The question here is which share of N replaced by C brings the density of HfN (rock salt) to 13.341 g/cm³, within 0.060 g/cm³. We answer it with PBEsol calculations in VASP. Runs are possible at 0, 33.3, 66.7 and 100 %, and at no other settings.

To begin with, a run at 33.3 % gives 13.698 g/cm³. That lies above the target. To see which way to go, a second run is made at 0 %, and it gives 14.125 g/cm³.

Drawing a straight line through the last two results puts the target near 61 %. We take 66.7 %, the closest setting on offer, and get 13.309 g/cm³. That is within the tolerance, so the search ends here after three runs.